For Fe (bcc), we search for the thickness of a film with (111) faces that gives a mean nearest-neighbour distance of 2.3142 Å within 0.0030 Å. The calculations use PET-OMat-S in UPET. The available settings are 4, 4.8, 5.6 and 6.4 Å, and no others.

At 6.4 Å, the first run yields 2.3827 Å. A first result above the target at the outermost setting leaves only one direction open. The search therefore turns to 5.6 Å and finds 2.3788 Å. The direction is right, but the step is too short. At 4.8 Å, further along, the result is 2.3786 Å. The last step goes the right way but not far enough, so we continue to 4 Å and obtain 2.3161 Å. This is close enough to the target of 2.3142 Å, which ends the search after four runs.

For reference, the table below collects every run from the preceding paragraphs in chronological order.

| thickness (Å) | mean nearest-neighbour distance (Å) |
|---|---|
| 6.4 | 2.3827 |
| 5.6 | 2.3788 |
| 4.8 | 2.3786 |
| 4 | 2.3161 |